# A target c-axis lattice thermal conductivity at 300 K among crystals of space group P6_3/mmc

Which of 12 crystals of space group P6_3/mmc has a c-axis lattice thermal conductivity at 300 K of 41.58 W/(m K), within 5.00 W/(m K)? The c-axis lattice thermal conductivity at 300 K is calculated with PBEsol in VASP, one candidate at a time. The table lists the Debye temperature of each candidate, taken from earlier calculations.

```
candidate	elastic Debye temperature (K)
Sn	201
MoN2	857
NaNbSe2	334
Ge	343
C	2240
ScN	616
LiNbO2	679
KZnAs	284
InCuO2	336
NaNbS2	447
GaInO3	498
GaCuO2	473
```

Earlier results for crystals of space group P6_3/mmc suggest that a higher Debye temperature usually comes with a higher c-axis lattice thermal conductivity at 300 K. The search uses this.

The first candidate is Sn, with a c-axis lattice thermal conductivity at 300 K of 15.15 W/(m K). Too low. Next comes KZnAs, with a higher Debye temperature of 284 K. Result: 1.13 W/(m K). KZnAs goes against the rule of thumb: its result lies further from the target. The Debye temperature alone does not decide. The search goes on. Since the value is too low, NaNbSe2 is tried next for its higher Debye temperature of 334 K. It gives 3.93 W/(m K). The result falls short of the target, so a crystal with a higher Debye temperature follows. Ge, with 343 K, gives 40.09 W/(m K). A match. Search finished after four runs.